Problem: which of 11 crystals that contain carbon has a density of 4.341 g/cm³, within 0.300 g/cm³? The density is calculated with PET-MAD-S 1.6 in UPET 0.3.1, one candidate at a time. Known in advance for every candidate: the mean atomic mass.

```json
[
  {"candidate": "ZrWC (Pm)", "mean atomic mass (u)": 96},
  {"candidate": "ScTaInC (P-3m1)", "mean atomic mass (u)": 88},
  {"candidate": "Ti3VC2N2 (Cm)", "mean atomic mass (u)": 31},
  {"candidate": "NbSi3Ge2C2 (P3m1)", "mean atomic mass (u)": 43},
  {"candidate": "ZrMoC (P31m)", "mean atomic mass (u)": 66},
  {"candidate": "Ge2CO6 (C2)", "mean atomic mass (u)": 28},
  {"candidate": "Ga2In3Tl3C6 (Pm)", "mean atomic mass (u)": 84},
  {"candidate": "TaC (P6_3mc)", "mean atomic mass (u)": 96},
  {"candidate": "CaMgC4 (Cmmm)", "mean atomic mass (u)": 19},
  {"candidate": "TaSi2Ge2PbC2 (P2)", "mean atomic mass (u)": 77},
  {"candidate": "TaNbWC3 (Imm2)", "mean atomic mass (u)": 82}
]
```

Earlier results for crystals that contain carbon show that those with a higher mean atomic mass mostly have a higher density. This guides the choice of the next candidate.

We start with ScTaInC. The result is 8.711 g/cm³. Too high, so a lower mean atomic mass is chosen: NbSi3Ge2C2, at 43 u. Result: 4.450 g/cm³. The tolerance is met, and the search ends with this crystal.